Finding the share of Zr replaced by Hf at which BaZrS3 (Pnma) reaches a given lattice parameter a

At which share of Zr replaced by Hf does the lattice parameter a of BaZrS3 (Pnma) come to 7.128 Å, to within 0.004 Å? We answer this question with r2SCAN calculations in VASP. Calculations are available only at the following settings: 0, 25, 50, 75 and 100 %.

Starting at 25 %, we obtain 7.107 Å. Because the value is too low and its dependence on the setting is not yet known, a second run follows at 50 %. It gives 7.086 Å.

Since the last step went the wrong way, we reverse direction and try 0 %. This gives 7.130 Å. This lies within the tolerance of the target, and the search ends here after three runs.

We now collect the runs described above in a single table, keeping the order in which they were made.

```
share replaced (%),a (Å)
25,7.107
50,7.086
0,7.130
```